# How the thickness of a film with (110) faces sets the minimum direct gap of ZnS (zinc blende)

Here we want to know what thickness of a film with (110) faces brings the minimum direct gap of ZnS (zinc blende) to 2.207 eV, within a tolerance of 0.010 eV. Each step is a calculation with LDA using CP2K. The structures used here were relaxed beforehand with a different method, PBEsol. In this tutorial, the only settings we can run are 5.7, 9.5, 13.3 and 17 Å.

At 5.7 Å, the first run comes out at 2.416 eV.
With the first run at the end of the range and its value too high, the settings on one side are all that is left. The run with 9.5 Å gives 2.307 eV.
That moved toward the target but fell short. The next run is at 17 Å, further along, and gives 2.148 eV.
Between 9.5 Å and 17 Å the result crosses the target. A run at 13.3 Å, inside that range, gives 2.206 eV.
Since this lies within the tolerance, no further runs are needed.